We want the biaxial strain in the (11-20) plane at which ZrB2 (P6/mmm) has a volume per atom of 9.86 Å³. A tolerance of 0.02 Å³ is allowed. The runs use r2SCAN in the unnamed plane-wave code. The available settings are -2.4, -1.6, -0.8 and 0 %. No other values can be run.

The search begins at 0 %, where the value is 10.28 Å³. The current result is too high. We know that stretching a crystal usually gives it more volume. So we move to -0.8 %. The result there is 10.15 Å³.

The linear estimate from the last two runs is about -2.58 %. We take -2.4 %, the closest available setting. The result is 9.87 Å³. Close enough. The search stops after three runs.